For ZnCd3S4 (P-43m), we look for the pressure at which the change in volume per atom comes to -2.343 %, within 0.300 %. Each run is a calculation with Stillinger-Weber in LAMMPS 22 Jul 2025. Calculations are available only at the following settings: 1.5, 3, 4.5 and 6 GPa.

A first run at 6 GPa yields -8.050 %. Since the first run already sat at one end of the range of settings and its value was too low, the remaining candidates all lie on one side of it. Of these, 4.5 GPa comes next, and it gives -6.278 %. A linear estimate from the last two runs puts the target at about 1.2 GPa. The nearest setting we can use is 1.5 GPa, and it gives -2.248 %. That is close enough to -2.343 %, and the search stops after three runs.